One candidate at a time, the minimum optical phonon frequency of 13 crystals that contain indium is calculated with PET-OMAD-S in UPET 0.3.1 until one comes to 58.4 cm⁻¹, within 2.0 cm⁻¹. Earlier calculations give the bulk modulus of each candidate:

| candidate | structure | bulk modulus (GPa) |
|---|---|---|
| Ga2In5N7 | R3m | 139.46 |
| GaInSb2N4 | R3m | 91.14 |
| InBSb2 | P3m1 | 55.91 |
| In2S3 | R-3c | 77.14 |
| MgIn4CdS8 | F-43m | 68.20 |
| Ga5In2Sb5P2 | Cm | 50.60 |
| GaIn2Sb3 | I-4m2 | 44.17 |
| InAg2Au | P-3m1 | 103.49 |
| ZrInCu2 | Heusler | 119.67 |
| Ga2InBi2Sb | P3m1 | 40.37 |
| In2AgAsSe2 | I-4m2 | 51.70 |
| Ga2In3As3P2 | R3m | 60.88 |
| Al2GaInSb4 | Pm | 49.12 |

The choice follows a trend seen in earlier results for crystals that contain indium: where the bulk modulus is higher, the minimum optical phonon frequency is mostly higher. Starting with InBSb2 gives a minimum optical phonon frequency of 37.9 cm⁻¹. Since the value is below the target, a candidate with a higher bulk modulus follows: In2S3, at 77.14 GPa. Result: 59.7 cm⁻¹. The target value 58.4 cm⁻¹ is met by this crystal, and the search stops.